Which of the germanium-doped crystals reaches a target substitution energy

Using PET-OMat-S+D3(BJ) in UPET, we calculate the substitution energy of 15 germanium-doped crystals one after another until one reaches 2.63 eV within 0.10 eV. Earlier calculations report the change in volume per atom of all candidates, and the table below summarises these values.

| candidate | crystal structure | defect | change in volume (%) |
|---|---|---|---|
| TaNO | P2_1/c | Ge-doped, cell of 24 atoms | 5.87 |
| BiSbSe3 | R3m | Ge-doped, cell of 35 atoms | -1.26 |
| Al3As2P | I-4m2 | Ge-doped, cell of 30 atoms | -0.03 |
| ZnSi2SnO7 | C2 | Ge-doped, cell of 33 atoms | 1.37 |
| Sc3AlN4 | R-3m | Ge-doped, cell of 32 atoms | 0.30 |
| Al4SbAs2P | Pm | Ge-doped, cell of 32 atoms | -1.28 |
| GaInAsP | P3m1 | Ge-doped, cell of 36 atoms | -1.09 |
| Ga2S3 | Cc | Ge-doped, cell of 30 atoms | -0.46 |
| B2SbAs | R3m | Ge-doped, cell of 28 atoms | -1.92 |
| Al2TeSe | P3m1 | Ge-doped, cell of 32 atoms | -0.06 |
| In3AgP2Te2 | P-4m2 | Ge-doped, cell of 32 atoms | -0.81 |
| LuAl2BiO6 | R3 | Ge-doped, cell of 40 atoms | -0.72 |
| Ga2In2Se3S | P3m1 | Ge-doped, cell of 32 atoms | 0.21 |
| AlGaIn2Sb4 | Pmm2 | Ge-doped, cell of 32 atoms | 0.56 |
| AlGaIn2Se3S | P3m1 | Ge-doped, cell of 32 atoms | 1.38 |

We rely on earlier results for germanium-doped crystals, in which a larger change in volume per atom mostly accompanies a higher substitution energy, to select among the candidates.

For Ge-doped GaInAsP, the first candidate, we obtain a substitution energy of 0.59 eV. Since the result is too low, the next candidate has a larger change in volume per atom. For Ge-doped ZnSi2SnO7 (1.37 %), we obtain 3.46 eV. A linear estimate from the last two points suggests a change in volume per atom near 0.66 %. The closest remaining candidate is Ge-doped AlGaIn2Sb4, at 0.56 %, giving 0.75 eV. Search terminated without result. From the results so far and the search rule, the sought crystal should have a change in volume per atom between 0.56 % and 1.37 %. None of the untried candidates falls in this interval. Closest value obtained: 3.46 eV, for Ge-doped ZnSi2SnO7.